### A chosen minimum direct gap sought among crystals of three elements

Target: a minimum direct gap of 0.65 eV within 0.10 eV, among 10 crystals of three elements. Each candidate is calculated in turn with WC in Elk. The structures used had been relaxed with PBEsol.

Each candidate with its mean atomic mass, known beforehand:

```
candidate         structure  mean atomic mass (u)
CaMg2Sb2              P-3m1                    66
Sr3SbN                Pm-3m                    80
ZrCoSb         half-Heusler                    91
BaSb2O6               P-31m                    53
HfSeO          half-Heusler                    91
Zr3TiO8               P-43m                    37
NaAgCl2              P4/mmm                    50
CaPbF4                 R-3m                    54
NbCoPb         half-Heusler                   120
SrSnO3     cubic perovskite                    51
```

Earlier results for crystals of three elements show that a higher mean atomic mass mostly goes with a smaller minimum direct gap. This guides the choice of candidates.

Candidate 1 is Zr3TiO8, with a minimum direct gap of 3.43 eV.

Above the target, so a higher mean atomic mass is tried next. Sr3SbN, at 80 u, gives 0.19 eV.

By a straight line through the last two results, the target lies near a mean atomic mass of 74 u. CaMg2Sb2, at 66 u, comes nearest and gives 1.39 eV.

The results and the search rule point to a mean atomic mass between 66 u and 80 u. No untried candidate falls inside that range, so the search stops here. The closest was Sr3SbN, at 0.19 eV.